Among 10 crystals that contain caesium, the one with a minimum direct gap of 2.468 eV, within 0.100 eV, is sought. The minimum direct gap is calculated with PBEsol in GPAW for one candidate at a time. Relaxed structures from PBE served as input for the calculations reported here. For all candidates, the mean atomic mass is available in advance, as listed below.

| candidate | mean atomic mass (u) |
|---|---|
| CsAu3O2 (P-3m1) | 125.97 |
| Cs2YAgCl6 (Fm-3m) | 67.53 |
| CsGeI3 (P4/mbm) | 117.25 |
| CsNbO3 (P4mm) | 54.76 |
| CsScHf2O6 (P4/mmm) | 63.08 |
| CsInI2 (P-3m1) | 125.38 |
| CsI3 (Pnma) | 128.40 |
| CsPbI3 (P4/mbm) | 144.16 |
| Cs2HfWCl6 (P-3m1) | 84.09 |
| Cs2NaLuCl6 (Fm-3m) | 67.65 |

Earlier results for crystals that contain caesium show that those with a higher mean atomic mass mostly have a smaller minimum direct gap. This is used to guide the choice of candidates.

For CsScHf2O6, the first candidate, the calculated minimum direct gap is 2.037 eV.

This result is below the target, so a crystal with a lower mean atomic mass is taken next: CsNbO3, whose mean atomic mass is 54.76 u. It gives 2.517 eV.

The target is thereby met within the tolerance, and this crystal is taken as the one looked for.